## Volume per atom across a set of crystals of space group P-3m1

Which of 13 crystals of space group P-3m1 has a volume per atom of 12.7 Å³, within 0.6 Å³? The volume per atom is calculated with LDA in VASP, one candidate at a time. The known mean atomic mass of the candidates is as follows.

| candidate | mean atomic mass (u) |
|---|---|
| CaBe2As2 | 42 |
| LaYTi2O6 | 42 |
| In2BAsP2 | 63 |
| Sc2InN3 | 41 |
| HfSeS | 97 |
| Ga2TeSe | 87 |
| LiTiSe2 | 53 |
| ZrTiTe4 | 108 |
| Li2Ag4Se3 | 76 |
| Li2Ag4S3 | 60 |
| Li2Ag4O3 | 55 |
| TiNbPb2Se6 | 103 |
| Al3Co2 | 40 |

Earlier results for crystals of space group P-3m1 show that those with a higher mean atomic mass mostly have a larger volume per atom. This trend guides the choice of candidates.

The search begins with HfSeS. Its volume per atom is 22.0 Å³. Above the target, the search moves to a lower mean atomic mass and takes LiTiSe2 (53 u). This gives 17.1 Å³. The value is too high, so we turn to Al3Co2, whose mean atomic mass is lower at 40 u. Its result is 13.0 Å³. This result lies within the tolerance, so this crystal is the one looked for.